**Finding the pressure that gives AlIr (CsCl type) a chosen lattice parameter a**

At which pressure does the lattice parameter a of AlIr (CsCl type) come to 2.981 Å, within 0.001 Å? The following runs with PBEsol in GPAW 26.7.0 settle this. The available settings are 0, 1.5, 3 and 6 GPa. Calculations at any other setting cannot be requested.

The search begins with a run at 0 GPa, which gives 2.993 Å.

The next run uses 3 GPa. It was chosen because the value so far is too high and because pressure usually shortens the lattice parameters. The result is 2.981 Å. With that, the target is reached within the tolerance and the workflow stops.